The band gap of GeTeO4 (Cmmm) was to be brought to 0.186 eV, within 0.010 eV, by choosing the pressure. Each run used MS2 in GPAW. The crystal structures had been relaxed with PBEsol before these calculations. Runs were possible only at 0, 5, 10, 15 and 20 GPa.

Run 1 was made at 0 GPa and gave 0.465 eV. An initial value above the target, obtained at the limit of the range, left settings on only one side to try. Next was 10 GPa: 0.313 eV. A straight line through the two latest runs gave about 18.4 GPa for the target, so the next run was at 20 GPa, the closest available. It gave 0.184 eV. The tolerance was met at this point, and the search for 0.186 eV was complete.

The runs were carried out in the following order.

| pressure (GPa) | band gap (eV) |
|---|---|
| 0 | 0.465 |
| 10 | 0.313 |
| 20 | 0.184 |